# Targeting a prescribed mean nearest-neighbour distance of Ti6AlSiC4 (P-6m2) via the strain along [11-20] under uniaxial stress

Objective: the strain along [11-20] under uniaxial stress at which Ti6AlSiC4 (P-6m2) has a mean nearest-neighbour distance of 2.201 Å, to within 0.001 Å. Method: PBE as implemented in VASP 6.6.1. Calculations are available only at the following settings: -3, -2, -1 and 0 %.

The search starts at 0 %, giving 2.221 Å. The result so far is too high. Given that stretching a crystal usually moves its atoms apart, -1 % is chosen next and yields 2.215 Å.

A linear fit to the two most recent results places the target near -3.3 %. At -3 %, the nearest setting available, the result is 2.202 Å. As this is within tolerance of the target value, no further runs are needed.